The task is to find a pressure for Sc3Co2Si3 (Cmcm). At that pressure, the lattice parameter b should be 9.5886 Å, within 0.0100 Å. Calculations with PET-OMAD-S in UPET answer this. The settings at which a calculation may be performed are restricted to 0, 2.5, 5 and 10 GPa.

At 0 GPa, the first run yields 9.8464 Å.
So far the result was too high. It is known that pressure usually shortens the lattice parameters. That pointed to 5 GPa as the next setting. The run gave 9.7023 Å.
A linear estimate puts the target near 8.9 GPa. The nearest setting available is 10 GPa. There the result is 9.5845 Å.
This result is within the tolerance. In total the search used three runs.